### Band gap of B8SbAsP6 (Amm2) versus strain along [001] under uniaxial stress: search for a target value

Runs with G0W0@r2SCAN in VASP 6.6.1 determine at which strain along [001] under uniaxial stress the band gap of B8SbAsP6 (Amm2) comes to 1.469 eV, within 0.030 eV. Before the calculations, each structure was relaxed with HSE06. The available settings are limited to -3.6, -2.4, -1.2 and 0 %.

A first run at 0 % gives 1.796 eV. With the value of the first run too high at the extreme setting, the search can proceed in one direction only. It continues with -2.4 %, giving 1.489 eV. The result is within tolerance, which ends the search after two runs.